My target is a volume per atom of 11.323 Å³ for Sc3InN4 (R-3m), with a tolerance of 0.070 Å³. I vary the share of In replaced by Al and calculate each setting with PBEsol in VASP 6.6.1. Runs are possible only at 0, 33.3, 66.7 and 100 %, so the answer has to come from these settings.

My first calculation was at 33.3 %. The result is 11.199 Å³. This is too low. One run does not tell me which direction to go, so I made a second run at 100 %, which gives 10.475 Å³. Since the result moved away from the target, I reversed direction to 0 %. There the value is 11.539 Å³. I found no setting that works. The target of 11.323 Å³ falls between the results for 0 % and 33.3 %, and there is no available setting between these two. Both results miss the tolerance. The closest is 33.3 %, at 11.199 Å³. Interpolating linearly, I estimate that the target would be reached at about 21 %.